Finding the biaxial strain in the (001) plane that gives CrWB8 (C2/m) a chosen volume per atom

For CrWB8 (C2/m), a volume per atom of 8.53 Å³ is targeted, with a tolerance of 0.02 Å³. The biaxial strain in the (001) plane is varied, and each setting is calculated with PBE in VASP. The search is restricted to 0, +1.2, +2.4 and +3.6 %, since runs are possible at these settings alone.

A first calculation is made at 0 %. It yields 8.05 Å³. It is known that stretching a crystal usually gives it more volume. With the current value too low, this fixes the side on which the next setting lies. The run at +1.2 % gave 8.21 Å³.

A straight line through the last two runs reaches the target at about +3.6 %. The nearest available setting is +3.6 %, which gives 8.52 Å³. This value is within the tolerance. The search ends after three runs.